Adjustment of the strain normal to the plane of Cd5Te4Se (R3m) by biaxial strain in the (0001) plane

This entry records the search for the biaxial strain in the (0001) plane at which the strain normal to the plane of Cd5Te4Se (R3m) reaches 1.41 %, within 0.10 %. Each run is a PBEsol calculation performed in VASP. Calculations are available only at the following settings: -1.6, -0.8, +0.8 and +1.6 %.

Starting at +1.6 %, the value obtained is -1.34 %. So far the result is too low. It is known that a crystal that is stretched in a plane usually gets thinner across it. The search therefore moves to +0.8 %, which yields -0.67 %. A linear estimate based on the last two results places the target near -1.68 %. The closest setting that can be used is -1.6 %, and it yields 1.38 %. The result is within the tolerance, so no further run is needed. In total, three runs were made.